This section describes a search for the biaxial strain in the (001) plane at which the calculated density of PtS (P4_2/mmc) equals 10.024 g/cm³ within 0.020 g/cm³. All runs used rSCAN as implemented in VASP. Runs are available at -1.5, -0.75, 0, +0.75 and +1.5 % and at no other settings.

At +1.5 %, the calculated value is 9.929 g/cm³. The value obtained so far is too low. Since stretching a crystal usually lowers its density, the next run was made at 0 %, which gives 10.109 g/cm³. A straight line through the last two runs reaches the target at about +0.71 %. The nearest available setting is +0.75 %, which gives 10.019 g/cm³. This lies within the tolerance, and the search ends here.

All runs described above are summarised below, in the order in which they were performed.

```json
[
  {"strain (%)": 1.5, "density (g/cm³)": 9.929},
  {"strain (%)": 0, "density (g/cm³)": 10.109},
  {"strain (%)": 0.75, "density (g/cm³)": 10.019}
]
```